Which of the crystals of space group C2/m has the wanted maximum zone-centre phonon frequency without LO shift

The aim is to find, among 11 crystals of space group C2/m, one with a maximum zone-centre phonon frequency without LO shift of 502.9 cm⁻¹, within 20.0 cm⁻¹. Candidates are calculated one at a time with PBEsol in the unnamed plane-wave code. Each candidate's mean atomic mass is known beforehand and shown in the table below.

| candidate | mean atomic mass (u) |
|---|---|
| ZrTi4N5 | 35.3 |
| Co2CuBiO4 | 56.8 |
| Si3Ge2SnN8 | 32.9 |
| SnCO4 | 32.5 |
| HfTiO4 | 48.4 |
| Zr2HfN3 | 67.2 |
| Si4Ge | 37.0 |
| Al5Cu | 33.1 |
| Ta2Cl | 132.4 |
| NbGaO4 | 37.8 |
| IrGe | 132.4 |

Earlier results for crystals of space group C2/m show that those with a higher mean atomic mass mostly have a lower maximum zone-centre phonon frequency without LO shift, and this guides the choice. IrGe is the first candidate. Its maximum zone-centre phonon frequency without LO shift is 295.2 cm⁻¹. Zr2HfN3 follows, as its mean atomic mass of 67.2 u is lower and the last result was too low. The result is 515.0 cm⁻¹. That value lies within the tolerance, and the search among crystals ends here after two runs.